At which pressure does the volume per atom of GaInSbAs (R3m) reach 28.7 Å³, within 0.1 Å³? Calculations with PBE in VASP answer this. Only the settings 0, 2, 4 and 6 GPa are available for a run, and the search stays within them.

We start at 6 GPa and obtain 26.9 Å³.

So far the value is too low. We know that pressure lowers the volume per atom. This points to 4 GPa as the next setting, and it yields 27.7 Å³.

Drawing a straight line through the last two results, we expect the target at about 1.5 GPa. The closest setting we can use is 2 GPa, which yields 28.7 Å³.

That is close enough to the target of 28.7 Å³, and the search ends here.